Which of 11 crystals that contain tungsten has a density of states near the Fermi level of 0.27 states/eV per atom, to within 0.03 states/eV per atom? To answer this, the density of states near the Fermi level is calculated with r2SCAN in GPAW for one candidate at a time. Earlier calculations provide the mean nearest-neighbour distance for every candidate, as given in the following table.

| candidate | structure | mean nearest-neighbour distance (Å) |
|---|---|---|
| CoCuW2 | P4/mmm | 2.6303 |
| Nb3AlPtW3 | R3 | 2.5953 |
| TaV2W | Heusler | 2.7001 |
| TiTaWC3 | I4mm | 2.1324 |
| AlCoCuW | P4mm | 2.4682 |
| WB2 | P6_3/mmc | 1.9347 |
| RbWN2F | P4/mmm | 2.1797 |
| VWSi2C4 | P3m1 | 1.9073 |
| Hf2WMoN4 | P4mm | 2.1795 |
| HfTaWC3 | I4mm | 2.2195 |
| NbW2Mo2 | Cm | 2.7279 |

Earlier results for crystals that contain tungsten show that those with a larger mean nearest-neighbour distance mostly have a higher density of states near the Fermi level, and this guides the choice of candidates.

For HfTaWC3, the first candidate, the calculation yields 0.32 states/eV per atom. Being too high, this value points to a crystal with a smaller mean nearest-neighbour distance. Hf2WMoN4, with 2.1795 Å, is calculated next and gives 0.54 states/eV per atom. With Hf2WMoN4, the result moves away from the target, in contrast to what the rule of thumb suggests. Since the mean nearest-neighbour distance is clearly not decisive by itself, the search is continued. To lower the result, the search moves to a smaller mean nearest-neighbour distance, selecting WB2 (1.9347 Å). The value obtained is 0.12 states/eV per atom. The result lies below the target. A candidate with a larger mean nearest-neighbour distance is therefore selected, namely TiTaWC3, at 2.1324 Å, and its calculation yields 0.29 states/eV per atom. This crystal thus satisfies the criterion, and the search ends here.